# Searching crystals of space group Imma for a target density

Which of 14 crystals of space group Imma has a density of 11.9 g/cm³, within 0.3 g/cm³? We answer this one candidate at a time. Each calculation uses PBE in Quantum ESPRESSO 7.5.

The following table shows the mean atomic mass for each candidate. These values are known in advance.

\begin{tabular}{lr}
\hline
candidate & mean atomic mass (u) \\
\hline
NbW & 138.4 \\
BaSrCl2F2 & 55.6 \\
YZnSn & 91.0 \\
SrRuO3 & 47.3 \\
Zr2CO & 52.6 \\
HfCoNi & 98.7 \\
BaZrO3 & 55.3 \\
TaW & 182.4 \\
TiMoN & 52.6 \\
Sn2BiSbO7 & 61.8 \\
Y2BiSbO7 & 56.4 \\
Y2NbBiO7 & 53.8 \\
AlInCdO4 & 45.5 \\
Cd2SnO4 & 58.2 \\
\hline
\end{tabular}

Earlier results for crystals of space group Imma show a pattern. Those with a higher mean atomic mass mostly have a higher density. This guides the choice.

Sn2BiSbO7 is calculated first. Its density is 7.4 g/cm³. The value falls short of the target. We pick a higher mean atomic mass. HfCoNi has 98.7 u and yields 12.0 g/cm³. The result meets 11.9 g/cm³. So this crystal is the answer.